To see at which pressure TiH (P4_2/mmc) attains a density of 4.59 g/cm³, within 0.01 g/cm³, we run a sequence of calculations with LDA in VASP 6.6.1. The calculations are limited to a fixed set of settings, namely 0, 2.5, 5, 7.5 and 10 GPa, and no values in between are available.

A first run at 7.5 GPa yields 4.52 g/cm³.

The value so far is too low. Since pressure raises the density, the next setting should lie on the side this indicates, and so we take 10 GPa, which gives 4.59 g/cm³. This meets the target: at 10 GPa the value is 4.59 g/cm³, after two runs in all.